## Crystals that contain cadmium: screening by longitudinal speed of sound

This entry looks for a longitudinal speed of sound of 3.508 km/s, to within 0.070 km/s, among 14 crystals that contain cadmium, calculating one candidate at a time with PET-OMat-S in UPET 0.3.1.

Volumes per atom for each candidate, from earlier calculations:

```
candidate	volume per atom (Å³)
BaSrCd4Si4 (Cm)	23.981
CdCu2PbTe4 (I-42m)	31.881
GaInCd4Ag2Se8 (Amm2)	28.628
CdBi2O6 (P-31m)	14.941
Sr2Mg3CdBi2Sb2 (Cm)	31.886
CdCuO2 (P3m1)	14.046
HgCdSe2 (P-4m2)	30.373
Cd12Te2Se9S (Cm)	30.569
Mg3Zn2Cd3Se8 (Pm)	27.149
CdCu3O4 (P3m1)	12.810
MgCdO2 (P4/mmm)	12.039
K5Cd2As3 (I4/mmm)	31.488
CdGeSbN (P3m1)	22.911
TiCdCu2Te4 (I-42m)	29.546
```

Within crystals that contain cadmium, earlier results mostly pair a larger volume per atom with a lower longitudinal speed of sound. The selection follows this.

The search starts with TiCdCu2Te4, whose longitudinal speed of sound comes out at 3.362 km/s. The result lies below the target, so the search moves to a smaller volume per atom. GaInCd4Ag2Se8, at 28.628 Å³, gives 3.491 km/s. That meets the target: GaInCd4Ag2Se8 comes out at 3.491 km/s. Total: two runs.